Matching a chosen band gap within a set of crystals of space group P3m1 that contain sulfur

We calculate the band gap of 8 crystals of space group P3m1 that contain sulfur with HSEsol in the unnamed plane-wave code, one candidate at a time, until one comes within 0.070 eV of 0.842 eV. Before these calculations, the crystal structures had been relaxed with PBE. The following table gives the mean atomic mass of each candidate, known before the search starts.

```
candidate   mean atomic mass (u)
Cd3Hg3Se5S                 113.8
Mg3Cd3Se5S                  69.8
Zn3Cd3Se5S                  80.0
ZnHg2SeS2                  101.6
CdZnS2                      60.5
Be3Cd3Se5S                  65.9
LaGd3S6                     80.3
Cd3Sn3Se5S                  93.4
```

Earlier results for crystals of space group P3m1 that contain sulfur show that those with a higher mean atomic mass mostly have a smaller band gap. This guides which candidate to try next. We start with CdZnS2, which gives 2.204 eV. We need to come down, so we try Cd3Sn3Se5S, whose mean atomic mass of 93.4 u is higher. The calculation gives 0.862 eV. The result of 0.862 eV for Cd3Sn3Se5S is within tolerance, and the search ends here after two runs.